The biaxial strain in the (11-20) plane that brings the density of VInC2 (R3m) to 5.52 g/cm³ ± 0.01 g/cm³ is sought, using PET-OMAD-S in UPET. Runs are possible only at 0, +1.5, +3 and +4.5 %.

At +1.5 %, the result is 5.69 g/cm³. Stretching a crystal usually lowers its density. As the value is too high, +4.5 % is the next setting to try. It gives 5.52 g/cm³. The result lies within the tolerance, and no further runs are needed.